# Setting the minimum direct gap of InAgO2 (R-3m) by thickness of a film with (11-20) faces

The goal is the thickness of a film with (11-20) faces at which InAgO2 (R-3m) has a minimum direct gap of 0.54 eV, to within 0.01 eV. Each run uses PBEsol in VASP. The available settings are 4.9, 6.6, 8.2 and 9.9 Å. No others can be computed.

The first run, at 4.9 Å, gives 0.66 eV.

The result is too high, and the first run sat at the edge of the range. So only one direction is left. Running 6.6 Å gives 0.54 eV.

This is within the tolerance. The search ends.